## The density of BaTi2PbO6 (I4mm) as we varied the biaxial strain in the (110) plane

The question was at which biaxial strain in the (110) plane the density of BaTi2PbO6 (I4mm) would reach 6.02 g/cm³, within 0.01 g/cm³, and we answered it with SevenNet-0 calculations in SevenNet. Only the settings -1, 0, +1 and +2 % are admissible for the calculations.

We started at 0 % and got 6.16 g/cm³. At this point the value was too high. We knew that stretching a crystal usually lowers its density, so we moved to +1 %, which gave 6.09 g/cm³. We drew a straight line through the last two points, which hit the target near +2.0 %. We ran at +2 %, the closest setting we had, and got 6.02 g/cm³. That landed within the tolerance, which ended the search.